## Finding the pressure that gives Ti2MoN3 (Immm) the wanted lattice parameter c

The question is at which pressure the lattice parameter c of Ti2MoN3 (Immm) reaches 9.05 Å, within 0.01 Å. We answer it with MACE-MPA-0 calculations in MACE 0.3.16. The set of possible runs is limited to 0, 4, 8 and 12 GPa.

We start at 12 GPa and get 9.02 Å.

The current value is too low. It is known that pressure usually shortens the lattice parameters. Following that, the next setting is 8 GPa, with a result of 9.05 Å.

So the result falls within the tolerance, and the search is finished after two runs.